Out of 9 crystals of three elements, the search looks for one with an effective hole mass of 1.0 mₑ ± 0.1 mₑ. Each candidate is calculated in turn with r2SCAN in VASP.

For reference, the band gaps of the candidates, taken from earlier calculations, are as follows.

| candidate | structure | band gap (eV) |
|---|---|---|
| Zr7P4O8 | P-1 | 0.8 |
| TaNbS5 | P1 | 0.6 |
| HfGeO3 | R3m | 4.0 |
| Na3SbS4 | I-43m | 2.4 |
| Zn3SeS2 | I-4m2 | 2.3 |
| In5B2N7 | R3m | 0.4 |
| BaPdTe | I4_1md | 0.5 |
| SrBrCl | Cmmm | 5.5 |
| Ag3BiS3 | R3c | 1.1 |

For crystals of three elements, earlier results indicate that band gap and effective hole mass mostly rise together. Candidates with a larger band gap are therefore expected to have a larger effective hole mass.

For Zn3SeS2, the first crystal calculated, the effective hole mass is 0.4 mₑ. This result is too low. A crystal with a larger band gap is therefore next. This is HfGeO3, with a band gap of 4.0 eV. It gives 1.5 mₑ. As the result exceeds the target, the next candidate should have a smaller band gap. Na3SbS4, with 2.4 eV, yields 1.0 mₑ. This value lies within the tolerance, which identifies the crystal sought. The search stops after three runs.